This entry seeks the volume per atom at which PbSe (zinc blende) has a band gap of 0.61 eV. A deviation of 0.03 eV is accepted. The runs use LDA in the unnamed plane-wave code. Each run must use one of the settings 33.439, 37.656, 38.933, 39.238 and 40.114 Å³.

A first calculation at 37.656 Å³ yields 0.30 eV. This falls short of the target. A second setting is tried to see the trend. At 39.238 Å³ the result is 0.46 eV.

A straight line through the two latest points reaches the target at roughly 40.72 Å³. The setting 40.114 Å³ comes closest. The run there gives 0.60 eV. The result matches the target of 0.61 eV within the tolerance. The search stops after three runs.